### Adjusting biaxial strain in the (0001) plane to reach a target density in HgCdTe2 (P3m1)

At which biaxial strain in the (0001) plane does the density of HgCdTe2 (P3m1) come to 7.149 g/cm³, to within 0.020 g/cm³? This question is addressed through LDA calculations carried out in CP2K 2026.2. Runs are possible at -2, -1, 0, +1 and +2 % and at no other settings.

The initial run was made at +1 % and produced 6.900 g/cm³. It is established that stretching a crystal usually lowers its density. Given that the value so far is too low, the next setting to examine is 0 %, and its result is 6.984 g/cm³.

A straight line through the last two runs reaches the target at about -2.0 %. The nearest available setting is -2 %, which gave 7.155 g/cm³. This value agrees with the target of 7.149 g/cm³ within the tolerance, and the search ends here.

The runs described above are listed below in the order in which they were carried out.

| strain (%) | density (g/cm³) |
|---|---|
| 1 | 6.900 |
| 0 | 6.984 |
| -2 | 7.155 |